## The strain along [010] under uniaxial stress at which BaBiO3 (C2/m) reaches the transverse strain I was after

Using r2SCAN in the unnamed plane-wave code, I looked for the strain along [010] under uniaxial stress at which the transverse strain of BaBiO3 (C2/m) equals -0.148 % to within 0.030 %. I could only run the calculations at -1, -0.5, +0.5 and +1 %, so the answer has to come from those settings.

My first run, at +1 %, gives -0.264 %.

So far the value was too low. It is well established that a crystal that is stretched in one direction usually shrinks across it, so the next setting to try was +0.5 %, and it gave -0.133 %.

This is within the tolerance, so the search is over.